Calculations with PBE in VASP are used to find the pressure for which AlIn3As3P (Pm) attains a density of 5.028 g/cm³, to within 0.020 g/cm³. The settings considered here are restricted to 0, 1.5, 3, 4.5 and 6 GPa.

The first run, at 0 GPa, yields 4.802 g/cm³. It is known that pressure raises the density. With the current value too low, the calculation was therefore repeated at 3 GPa, which yielded 5.039 g/cm³. This lies within the tolerance, and the search was concluded after two runs. Interpolated between the calculated points, exactly 5.028 g/cm³ would be obtained at approximately 2.86 GPa.